We now ask which of 9 crystals that contain zinc has an elastic constant C11 of 88 GPa, within 5 GPa, calculating the elastic constant C11 for one candidate at a time with optPBE-vdW in VASP 6.6.1. Earlier calculations provide the volume per atom for each of the candidates, and we collect these values in the table that follows.

```
candidate           volume per atom (Å³)
ZnAlPSe (R3m)                      22.26
Zn2AlAgTe4 (I-42m)                 30.88
Zn2AlAuTe4 (I-42m)                 30.60
Zn3Be2Se4S (I-4m2)                 20.59
NaZn2AlTe4 (I-42m)                 32.43
ZnAlSbSe (R3m)                     27.43
Zn2GaPN4 (I-4)                     11.01
ZnAlSeN (R3m)                      16.17
ZnBeTe2 (P3m1)                     26.44
```

Our choice is guided by earlier results for crystals that contain zinc, in which a larger volume per atom mostly went along with a lower elastic constant C11.

The first candidate is Zn2AlAuTe4, and the calculation gives an elastic constant C11 of 61 GPa.

As the last result is too low, we pick ZnAlSbSe, whose volume per atom of 27.43 Å³ is smaller, and find 85 GPa.

That falls within the tolerance, so the search ends here with this crystal after two runs.